Candidates for a given minimum direct gap from crystals of space group R3m

The goal is to find, among 9 crystals of space group R3m, a crystal with a minimum direct gap of 0.87 eV. A deviation of 0.04 eV is accepted. The minimum direct gap of each candidate is computed separately with RPBE+D3 in VASP 6.6.1.

The volume per atom of each candidate is known from earlier calculations. The values are listed below.

| candidate | volume per atom (Å³) |
|---|---|
| GaAlP2 | 20.6 |
| BiSbTe2Se | 32.3 |
| BiSbTeSe2 | 30.4 |
| GaAlAs2 | 23.3 |
| Al2TeSe | 28.6 |
| InAlSb2 | 32.7 |
| In2O3 | 14.1 |
| GaAlSb2 | 29.7 |
| Ga2TeSe | 28.4 |

The choice of candidates follows a trend seen in earlier results for crystals of space group R3m. In these, a larger volume per atom usually comes with a smaller minimum direct gap.

The search begins with BiSbTe2Se, which gives a minimum direct gap of 0.48 eV. Too low, so we move to a smaller volume per atom. The candidate is Ga2TeSe, at 28.4 Å³. The calculation yields 0.41 eV. The result for Ga2TeSe runs against the rule. Clearly volume per atom is not the only factor. Since the value lies below the target, GaAlAs2 is chosen for its smaller volume per atom of 23.3 Å³. It yields 0.88 eV. This crystal meets the requirement. The search ends after three runs.